At which biaxial strain in the (001) plane does the mean nearest-neighbour distance of RbFeF4 (P4/mmm) come to 2.111 Å, give or take 0.001 Å? We answer this with PBEsol runs in the unnamed plane-wave code. The available settings are limited to 0, +1, +2 and +3 %, and the answer must be sought among these.

The first run, at 0 %, gives 2.098 Å. +1 % is the next setting to try, since the current value is too low and stretching a crystal usually moves its atoms apart. It comes out at 2.104 Å. The linear estimate says about +2.2 %. We ran the nearest available setting, +2 %, and got 2.110 Å. This falls within the tolerance of the target, and the search ends after three runs.